### Tuning the density of Ti3GeO8 (Pm) by strain along [010] under uniaxial stress

The density of Ti3GeO8 (Pm) should reach 2.91 g/cm³ within 0.01 g/cm³. The strain along [010] under uniaxial stress is varied to find the point. Method: PBEsol, program: VASP. The available settings are -2, -1, 0, +1 and +2 %. No others can be run.

The first run is at 0 %. It gives 2.98 g/cm³. Current value: too high. Since stretching a crystal usually lowers its density, the search moves toward +1 %. The run at +1 % gives 2.94 g/cm³. A straight line through the last two runs reaches the target at about +1.7 %. The nearest available setting is +2 %. It gives 2.91 g/cm³. This lies within the tolerance. The search ends.